Screening crystals that contain antimony by density of states near the Fermi level

Which of 8 crystals that contain antimony reaches a density of states near the Fermi level of 0.307 states/eV per atom, within 0.009 states/eV per atom? We answer this with HSE06 in the unnamed plane-wave code, calculating one candidate at a time. Earlier calculations supply these values of the volume per atom for the candidates:

| candidate | structure | volume per atom (Å³) |
|---|---|---|
| Ni3Sb | P6_3/mmc | 12.462 |
| In4BiSb3 | I4mm | 29.479 |
| FeSb | P6/mmm | 19.796 |
| GaSb | rock salt | 23.618 |
| InNi4Sn2Sb | I4/mmm | 17.619 |
| In2Au2PdSb | R3m | 22.654 |
| Y3Sb2S | P-3m1 | 26.576 |
| InAg4Sn2Sb | I4/mmm | 23.950 |

Earlier results for crystals that contain antimony show that those with a larger volume per atom mostly have a lower density of states near the Fermi level. This guides the choice among the candidates. The search begins with InAg4Sn2Sb, which gives 0.436 states/eV per atom. Since the value is too high, we move to a larger volume per atom and calculate In4BiSb3 (29.479 Å³), which yields 0.224 states/eV per atom. A linear estimate through the last two results gives a volume per atom of about 27.314 Å³ for the target. Y3Sb2S, at 26.576 Å³, comes closest among those left and yields 0.257 states/eV per atom. The results so far and the search rule suggest that the wanted crystal should have a volume per atom between 23.950 Å³ and 26.576 Å³. No untried candidate falls in this range, so the search stops here. Across three runs, the closest value is 0.257 states/eV per atom, for Y3Sb2S.